Here we search 13 crystals of space group P3m1 for one with a density of states near the Fermi level of 0.15 states/eV per atom, with a tolerance of 0.01 states/eV per atom. Each step is a PBE calculation in VASP 6.6.1 for a single candidate. Earlier calculations give the volume per atom for every candidate, as shown in the following table.

| candidate | volume per atom (Å³) |
|---|---|
| WMoCO | 12.3 |
| YTiO3 | 12.1 |
| AlCuAg | 15.3 |
| ZrTaC | 15.4 |
| TiVWN3 | 9.5 |
| HfTiWN3 | 10.5 |
| AlAuSe2 | 27.0 |
| NbAlC2 | 12.6 |
| CaAl2GaAs | 22.3 |
| MnHgS2 | 24.4 |
| InB2Sb3 | 23.5 |
| TiPbAsN | 20.0 |
| NbMo2CN2 | 10.5 |

Among crystals of space group P3m1, earlier results show that the density of states near the Fermi level is mostly lower when the volume per atom is larger. This guides our choice of candidate.

First up is TiVWN3, for which we obtain 0.51 states/eV per atom.

To bring the value down toward the target, we try TiPbAsN, with a larger volume per atom of 20.0 Å³. The result is 0.46 states/eV per atom.

The result is above the target. Following the rule of thumb, we move to a larger volume per atom and choose AlAuSe2 (27.0 Å³), which gives 0.16 states/eV per atom.

This is within the tolerance of the target, so this crystal is the one we were looking for.